### Setting the lattice parameter a of GaAs (zinc blende) by share of Ga replaced by Al

We looked for the share of Ga replaced by Al that brings the lattice parameter a of GaAs (zinc blende) to 5.597 Å (tolerance 0.009 Å), calculating with GFN1-xTB in tblite. We can carry out calculations at 0, 25, 50, 75 and 100 %, and at no other settings.

We started at 100 %, which gives 5.578 Å. Starting from an extreme setting gave a value below the target. That leaves only the settings on one side, and 50 % comes next, at 5.671 Å.

Between 50 % and 100 % the target must be crossed, so 75 % comes next. It gives 5.624 Å. No available setting hits 5.597 Å closely enough. It sits between the values for the neighbouring settings 75 % and 100 %, with 100 % the closer at 5.578 Å. A linear estimate between the two reaches the target at about 90 %.

The full sequence of runs is set out below in the order in which they were made.

```
share replaced (%)  a (Å)
100                 5.578
50                  5.671
75                  5.624
```